Aim of this experiment: find, among 13 crystals with the Heusler structure that contain tin, one with a density of states near the Fermi level of 0.657 states/eV per atom (tolerance 0.010 states/eV per atom). Method: PBEsol in GPAW, one candidate after the other.

For each candidate, the mean nearest-neighbour distance is known from previous calculations, as listed here.

```
candidate  mean nearest-neighbour distance (Å)
NiAg2Sn                                   2.77
Ni2PdSn                                   2.60
TiNi2Sn                                   2.61
MnNi2Sn                                   2.58
Li2CdSn                                   2.87
Cu2PdSn                                   2.66
InNi2Sn                                   2.70
VFe2Sn                                    2.56
HfNi2Sn                                   2.68
CuRh2Sn                                   2.66
ZrNi2Sn                                   2.69
Ag2PdSn                                   2.82
MnRh2Sn                                   2.69
```

Previous results for crystals with the Heusler structure that contain tin suggest a rule we can use here: a larger mean nearest-neighbour distance mostly comes with a lower density of states near the Fermi level. We pick candidates accordingly. Run 1: InNi2Sn, which gives 0.317 states/eV per atom. The result is below the target. We therefore choose a candidate with a smaller mean nearest-neighbour distance, namely VFe2Sn (2.56 Å), and obtain 1.071 states/eV per atom. The value exceeds the target. A candidate with a larger mean nearest-neighbour distance is ZrNi2Sn (2.69 Å), and its result is 0.575 states/eV per atom. Too low. The next candidate should have a smaller mean nearest-neighbour distance, so we take Cu2PdSn, whose mean nearest-neighbour distance is 2.66 Å. Result: 0.331 states/eV per atom. Against expectation, the value for Cu2PdSn moved away from the target. We keep in mind that the mean nearest-neighbour distance is only a rough guide and carry on. We are below the target and go to a smaller mean nearest-neighbour distance: the calculation for MnNi2Sn, with a mean nearest-neighbour distance of 2.58 Å, yields 0.653 states/eV per atom. The search is complete: this is the crystal we were after, found after five runs.